Target: a band gap of 1.967 eV ± 0.007 eV for WSe2 (P6_3/mmc). Setting varied: biaxial strain in the (0001) plane. Method: PBE0@PBE, run in GPAW. Structures had been relaxed with PBE+D3(BJ) before these calculations. Only the settings -3, -1.5, 0, +1.5 and +3 % are available for runs.

A first run at 0 % yields 1.915 eV. This is too low, and one run does not show which way to go. A second run at +3 % gives 1.895 eV. That step went the wrong way. At −1.5 %, on the other side, the result is 1.946 eV. A linear estimate from the last two runs gives about −3.4 %. The next run uses the nearest setting, −3 %, and gives 1.981 eV. Result: no setting qualifies. The neighbours −3 % and −1.5 % bracket 1.967 eV without reaching the tolerance. −3 % is nearer, with 1.981 eV. On a straight line between them, 1.967 eV is reached at about −2.4 %.